# Solution: choosing the strain along [0001] under uniaxial stress that gives CuSn (NiAs type) its wanted mean nearest-neighbour distance

Problem: at which strain along [0001] under uniaxial stress does the mean nearest-neighbour distance of CuSn (NiAs type) reach 2.539 Å, within 0.003 Å? Calculations with LDA in SIESTA 5.4.2 answer this. Results can be obtained for -4.5, -3, -1.5 and 0 %, and for no other settings.

The first run, at 0 %, gives 2.558 Å. Next step: -1.5 %, chosen because the value is too high and stretching a crystal usually moves its atoms apart. This run gives 2.541 Å. This is within the tolerance, so the search ends here.